Calculations with PBE+D3(BJ) in GPAW 26.7.0 are used to determine the biaxial strain in the (0001) plane at which the mean nearest-neighbour distance of SnSe2 (CdI2 type) equals 2.721 Å, within 0.001 Å. Runs can be performed at -1.5, -1, -0.5 and 0 %, and at no other setting.

The first run, at 0 %, gives 2.727 Å. It is known that stretching a crystal usually moves its atoms apart. As the value was too high, the search moved to −1 %, and the result was 2.716 Å.

A linear estimate based on the last two runs points to about −0.55 %, and the nearest available setting, −0.5 %, yields 2.721 Å. This meets the target within the tolerance. In total, three runs were needed.